The task is to find a crystal with an elastic constant C33 of 222.1 GPa, within 7.0 GPa, among 9 crystals of space group R-3m that contain rhodium. Calculations run one by one with MACE-MPA-0 in MACE.

Known formation energies from earlier calculations, listed by candidate:

| candidate | formation energy (eV/atom) |
|---|---|
| Al2Cu3Rh3 | −0.301 |
| Co2RhIr | 0.071 |
| Al4NiRhMo2 | −0.315 |
| Cu3Rh | 0.039 |
| Co2PtRh | 0.025 |
| LiRhO2 | −1.333 |
| AlCo2Rh | −0.075 |
| Li2ScTaRh4 | −0.612 |
| Zr2AlRh4Sb | −0.816 |

Among crystals of space group R-3m that contain rhodium, a higher formation energy mostly goes with a higher elastic constant C33. This is known from earlier results. The search uses it to pick candidates.

Candidate 1 is Co2RhIr. The calculated elastic constant C33 is 407.5 GPa. That is too high. Next comes a crystal with a lower formation energy: Zr2AlRh4Sb, at −0.816 eV/atom. It gives 202.2 GPa. Linear estimate: formation energy about −0.730 eV/atom. Closest left: Li2ScTaRh4, at −0.612 eV/atom. Value: 225.4 GPa. This is the crystal the search was for. The search ends.